At what strain along [111] under uniaxial stress is the volume per atom of LiMg2Ag (Heusler) equal to 18.353 Å³, within 0.010 Å³? r2SCAN calculations in VASP give the answer. The available settings are -0.75, 0, +0.75 and +1.5 %, and no others can be run.

The first run, at 0 %, gives 18.170 Å³. The value so far is too low. Since stretching a crystal usually gives it more volume, the next setting is +0.75 %. It gives 18.264 Å³.

A straight line through the last two runs reaches the target at about +1.46 %. The nearest available setting is +1.5 %, which gives 18.353 Å³. Close enough to the target. Search finished after three runs.